### Biaxial strain in the (010) plane and the band gap of W3MoSe2S6 (Imm2)

We seek the biaxial strain in the (010) plane at which W3MoSe2S6 (Imm2) has a band gap of 0.88 eV, within 0.02 eV. The answer comes from PBE+D3(BJ) calculations in VASP 6.6.1. Only the settings -2, -1, 0, +1 and +2 % are available for runs.

A first run at 0 % gives 0.81 eV. The result falls short of the target. We need a second point to find the direction. At -1 % we get 0.84 eV. A straight line through the last two runs reaches the target at about -2.3 %. The nearest available setting is -2 %. It gives 0.88 eV. The result lies within the tolerance. No further runs are needed.